The question is at which thickness of a film with (110) faces the electron affinity of MgHgTe2 (I-42d) reaches 3.75 eV, within 0.01 eV. Calculations with r2SCAN+D3(BJ) in the unnamed code answer it. Runs are available only at 6.8, 9.1, 11.4 and 13.7 Å.

The first run, at 11.4 Å, gives 3.81 eV. The result is too high, but one run cannot show which way to move. A second run at 13.7 Å gives 3.90 eV. Moving this way made the value worse. So 6.8 Å, on the other side, is tried next. It gives 3.61 eV. The target lies between the results at 6.8 Å and 11.4 Å. So the next run is at 9.1 Å, between the two. It gives 3.75 eV. This is within the tolerance. The search ends here.